## Screening crystals of two elements for a target bulk modulus

Which of 8 crystals of two elements has a bulk modulus of 106.2 GPa, within 6.0 GPa? We calculate the bulk modulus one candidate at a time with MACE-MPA-0 in MACE 0.3.16. Each candidate's volume per atom, taken from earlier calculations, is listed in the table.

| candidate | volume per atom (Å³) |
|---|---|
| Sc3S2 (R-3m) | 19.5 |
| AuS (rock salt) | 18.3 |
| FeCo (CsCl type) | 11.7 |
| MnFe7 (P-6m2) | 10.2 |
| NiSi2 (fluorite) | 13.5 |
| Mg7Hf (Fm-3m) | 22.7 |
| Ga2Ru (Fddd) | 14.4 |
| Mg2Hf (cubic Laves) | 21.5 |

For crystals of two elements, earlier results link a larger volume per atom mostly to a lower bulk modulus. This guides the selection.

For Mg7Hf, the first candidate, the bulk modulus is 42.8 GPa. To raise the result, the next candidate has a smaller volume per atom: Sc3S2 at 19.5 Å³, yielding 83.1 GPa. The linear estimate is a volume per atom of about 17.7 Å³. AuS, whose volume per atom is 18.3 Å³, comes nearest and gives 109.0 GPa. This crystal is the one sought, and the search ends.